**Matching a target minimum direct gap within a set of crystals of four elements**

Which of 10 crystals of four elements has a minimum direct gap of 7.09 eV, within 0.20 eV? We calculate the minimum direct gap one candidate at a time with PBE0@PBE in GPAW. Before these calculations, all structures had been relaxed with PBEsol. Below, each candidate is listed with its mean atomic mass, which we already know.

```
candidate,mean atomic mass (u)
CsSO2F (Pnma),43.2
ZrHfSO3 (Pmm2),58.3
MgAl4SnN6 (Cm),27.9
LiZnPS4 (I-4),33.1
AlGaIn2As4 (Pm),78.3
AlInAsP (Pmm2),61.9
ZnCdMo2O8 (P2),41.5
HfSiSnO6 (P1),46.8
SiGeSn2O8 (Cmmm),38.8
Mg2SiH2O5 (Imm2),15.9
```

In earlier results for crystals of four elements, mean atomic mass and minimum direct gap mostly move in opposite directions: a higher mean atomic mass tends to mean a smaller minimum direct gap.

1. The first candidate is MgAl4SnN6, with a minimum direct gap of 4.38 eV.
2. That is too low, so the next candidate should have a lower mean atomic mass: Mg2SiH2O5, with 15.9 u. It gives 7.23 eV.

That lies close enough to 7.09 eV, so this is the crystal the search was meant to find.